Target: an electron affinity of 3.7 eV (tolerance 0.1 eV) among 14 films that contain sulfur. I run HSE06@PBE in GPAW 26.7.0 on one candidate after another. Structure relaxation was done earlier, with PBE. I collect the band gap of each candidate from earlier calculations in the table below.

```
candidate	crystal structure	film	band gap (eV)
CaSO4(110)	F-43m	6.0 Å	6.826
CsCSN(100)	–	8 Å, S at the surface	4.977
Al2CS(11-20)	P3m1	5.2 Å	1.651
Rh2S3(0001)	–	8 Å, Rh at the surface	0.646
Cd3Se2S(110)	–	13 Å, S at the surface	1.774
MgBe2Pb2S5(100)	C2/m	12.9 Å	1.428
Mg4ZnS5(100)	C2/m	5.3 Å	2.516
ZnCd3Se2S2(010)	Cm	10.4 Å	2.271
Hf2S3O(001)	P2_1	13.1 Å	2.500
PtSiS(001)	P2_13	5.8 Å	1.494
Mg2SeS(11-20)	R3m	4.1 Å	4.156
Cd2SeS(11-20)	R3m	4.3 Å	2.806
Cd3TeSeS(010)	Imm2	6.6 Å	1.910
NaSbSeS(11-20)	R3m	8.1 Å	2.058
```

Among films that contain sulfur, a larger band gap has mostly gone with a smaller electron affinity in earlier results, so I let the band gap guide my choice.

1. For Mg2SeS(11-20), the first candidate, the electron affinity is 3.0 eV.
2. Too low, so next a crystal with a smaller band gap: Cd2SeS(11-20), at 2.806 eV. It gives 3.7 eV.

This crystal meets the target of 3.7 eV, and the search is over.